## Finding the pressure at which InCu3 (P-3m1) reaches a wanted volume per atom

I search for the pressure at which the volume per atom of InCu3 (P-3m1) comes to 13.833 Å³, accepting a deviation of 0.030 Å³. Each run is an LDA calculation in VASP 6.6.1. Runs are only possible at 0, 2, 4 and 6 GPa.

A first run at 4 GPa yields 13.435 Å³. The result is too low. I know that pressure lowers the volume per atom, so the next setting is 2 GPa. It gives 13.631 Å³. The straight line through the last two runs crosses the target at about −0.1 GPa. I therefore calculate at 0 GPa, the nearest setting, which yields 13.849 Å³. I am now within the tolerance of the target and stop after three runs.